TiN (rock salt): adjusting share of Ti replaced by V to reach a chosen Poisson's ratio

We want to find the share of Ti replaced by V at which the Poisson's ratio of TiN (rock salt) reaches 0.2579, within 0.0020. To answer this, we run calculations with PBEsol in VASP 6.6.1. Only the settings 0, 25, 50 and 100 % are open to us for calculations.

The search starts at 0 %, where the result is 0.2291.

I start at one end of the range, and the result falls short. This leaves settings on one side only. With 25 %, the value becomes 0.2299.

We are moving the right way but have not yet reached the target, so we continue to 50 % and obtain 0.2575.

This meets the target of 0.2579 within the tolerance, and the search finishes after three runs.